At which share of Si replaced by Sn does the volume per atom of SiGe3 (Cm) reach 24.5 Å³, within 0.2 Å³? This is answered with r2SCAN calculations in VASP 6.6.1. Only the following settings can be run: 0, 33.3, 66.7 and 100 %.

Run 1 is at 0 %. It gives 22.0 Å³.

Next run: 66.7 %, which gives 24.4 Å³. It was chosen because the first run used a setting at one end of the range and gave too low a value, so all remaining candidates lie on one side.

That is close enough to the target 24.5 Å³, and the search ends after two runs.